At which share of S replaced by O does the transverse speed of sound of ZnS (zinc blende) come to 2.617 km/s, within 0.010 km/s? This is determined here by calculations with PBEsol, carried out in VASP. Runs can be performed at 0, 25, 50, 75 and 100 %, and at no settings in between.

We start at 25 %, where the calculation yields 2.778 km/s. As the result is too high and the direction of change is not yet known, we try 75 % next and obtain 2.672 km/s.

The result moved toward the target without reaching it, and we continue to 100 %, which yields 2.610 km/s. Since this falls within the tolerance, the search is finished.